Which of these 9 crystals of two elements has a mean nearest-neighbour distance of 3.02 Å, within 0.03 Å? We calculate the mean nearest-neighbour distance one candidate at a time with PBE+D3(BJ)+SOC in VASP 6.6.1. This table gives the known mean atomic mass for every candidate.

```
candidate    structure  mean atomic mass (u)
AgI          rock salt                117.39
GeC3             P-6m2                 27.17
ZnPb           WC type                136.29
HgPb           WC type                203.89
InSb       zinc blende                118.29
CuSn         NiAs type                 91.13
CdPb           WC type                159.81
CdTe       zinc blende                120.00
AgBr         rock salt                 93.89
```

Among crystals of two elements, a higher mean atomic mass has mostly gone with a larger mean nearest-neighbour distance in earlier results. That guides which candidate we try.

Starting with GeC3, we get 1.71 Å.

Too low, which points to a higher mean atomic mass. CdPb, at 159.81 u, gives 3.31 Å.

A linear estimate through the last two points suggests a mean atomic mass near 135.77 u. ZnPb, with 136.29 u, is the nearest candidate left, and it gives 3.02 Å.

So this crystal is the one we were looking for.